Target: a band gap of 3.4 eV ± 0.1 eV, among 12 crystals of space group Imm2. Each band gap is calculated individually with PBE0 in VASP. All calculations start from structures relaxed with r2SCAN. The mean atomic mass of each candidate is already known:

| candidate | mean atomic mass (u) |
|---|---|
| In3As2P | 87.5 |
| CdHg4S5 | 107.5 |
| GaBiTeS2 | 94.1 |
| Cd2HgTe2S | 118.8 |
| GaSbTeS2 | 76.6 |
| AlIn4Sb3P2 | 91.3 |
| Ga2Te3 | 104.4 |
| Ga2S3 | 47.1 |
| Ga5As3P2 | 63.5 |
| GaInTeS2 | 75.3 |
| Zn2HgSe2S | 86.9 |
| CdHg2Se2S | 117.3 |

Among crystals of space group Imm2, a higher mean atomic mass has mostly gone with a smaller band gap in earlier results. The search uses this to pick candidates. The first candidate is Cd2HgTe2S, with a band gap of 1.5 eV. Too low. The next candidate, GaInTeS2, has a lower mean atomic mass of 75.3 u and gives 3.4 eV. It is the crystal that was looked for, found after two runs.